### The mean nearest-neighbour distance of ZnAl2Ni (P2_1/m) as a function of biaxial strain in the (010) plane

Using PBE in VASP, we search for the biaxial strain in the (010) plane that gives ZnAl2Ni (P2_1/m) a mean nearest-neighbour distance of 2.472 Å, within a tolerance of 0.003 Å. In this set of calculations, runs are possible at -2, -1, 0, +1 and +2 % and nowhere in between.

A first run at +1 % comes out at 2.486 Å.
So far the result is too high. We know that stretching a crystal usually moves its atoms apart. That points us to 0 %, and this run gives 2.471 Å.
That meets the target, so we stop after two runs.
If we interpolate between the runs, the value hits 2.472 Å exactly at roughly +0.07 %.